**Maximum zone-centre phonon frequency without LO shift across a set of crystals that contain silicon**

Using PBE in SIESTA 5.4.2, the maximum zone-centre phonon frequency without LO shift of 12 crystals that contain silicon is calculated one candidate at a time until one lies within 20.0 cm⁻¹ of 460.0 cm⁻¹. The volume per atom of each candidate, known from earlier calculations, is listed below.

| candidate | volume per atom (Å³) |
|---|---|
| RuSi2 (fluorite) | 15.5 |
| IrRuSi2 (P4/mmm) | 13.2 |
| Nb3Si (Cu3Au type) | 16.9 |
| CoPtSi2 (Pmc2_1) | 13.6 |
| NiIrSi2 (Pmn2_1) | 13.5 |
| NiSiAs (half-Heusler) | 15.6 |
| Si4SnC5 (I-4m2) | 11.7 |
| NiSiGe (half-Heusler) | 14.8 |
| Ni2SiGe (P2_1/m) | 13.1 |
| ZnSiN2 (P-6m2) | 11.9 |
| SiS2 (I-42d) | 23.0 |
| VSi (Cmmm) | 13.1 |

Since earlier results for crystals that contain silicon mostly pair a larger volume per atom with a lower maximum zone-centre phonon frequency without LO shift, the candidates are chosen accordingly. The search begins with NiSiGe. Its maximum zone-centre phonon frequency without LO shift is 262.0 cm⁻¹. This is too low, so a crystal with a smaller volume per atom is next: Si4SnC5, with a volume per atom of 11.7 Å³. It gives 868.2 cm⁻¹. Joining the last two results by a straight line gives about 13.8 Å³ as the volume per atom for the target. CoPtSi2, with 13.6 Å³, is nearest among those left and gives 425.3 cm⁻¹. A linear estimate from the last two results places the target near a volume per atom of 13.5 Å³. The closest remaining candidate is NiIrSi2, at 13.5 Å³, with 463.1 cm⁻¹. This result lies within the tolerance, so this crystal is the one looked for.